This search aims to find which of 14 crystals of space group R3m reaches a density of 8.312 g/cm³, to within 0.200 g/cm³. The calculations use PBE in CP2K, one crystal after another.

What is known beforehand is the mean atomic mass of each crystal, listed in the table below.

| candidate | mean atomic mass (u) |
|---|---|
| Al2CuAg | 56.34 |
| SnSb2P2I2 | 96.85 |
| Al2O3 | 20.39 |
| CaSnO2 | 47.70 |
| SiGe2C | 46.34 |
| Ge3Pb | 106.27 |
| ScAuTe2 | 124.28 |
| TaNbMoC2 | 78.77 |
| LuYBiSb | 148.65 |
| AlAuTeS | 95.90 |
| GePbBiP | 129.95 |
| Si5C2 | 23.49 |
| NaNO3 | 17.00 |
| AlGaBi2 | 128.67 |

In earlier calculations on crystals of space group R3m, a higher mean atomic mass has mostly been accompanied by a higher density, which gives the search a sensible direction.

For CaSnO2, the first crystal tried, the result is 4.467 g/cm³. That is too low, so the next candidate should have a higher mean atomic mass: AlGaBi2, with 128.67 u. It gives 6.378 g/cm³. Being too low, the result points towards a higher mean atomic mass, so LuYBiSb is tried next. Its mean atomic mass is 148.65 u, and it yields 8.186 g/cm³. The result sits close enough to the target to settle the matter, and the search ends with this crystal after three runs.